# Setting the biaxial strain in the (001) plane for a given strain normal to the plane of Al2CoNi (Pm)

It is to be determined at which biaxial strain in the (001) plane a strain normal to the plane of -0.93 % ± 0.09 % is obtained for Al2CoNi (Pm). PET-OMat-S calculations are run in UPET for this. The runs are restricted to -1.6, -0.8, +0.8 and +1.6 %.

A first run at -1.6 % gives 0.83 %.

It is known that a crystal that is stretched in a plane usually gets thinner across it. With the current value too high, the search was therefore moved to +0.8 %, which gave -0.47 %.

From a straight line through the last two results, the target is expected near +1.65 %. The run is made at +1.6 % and gives -0.91 %.

Since the tolerance is satisfied, the search stops at this point, after three runs.

A complete list of the runs described above is given in the following table, in order of execution.

| strain (%) | normal strain (%) |
|---|---|
| -1.6 | 0.83 |
| 0.8 | -0.47 |
| 1.6 | -0.91 |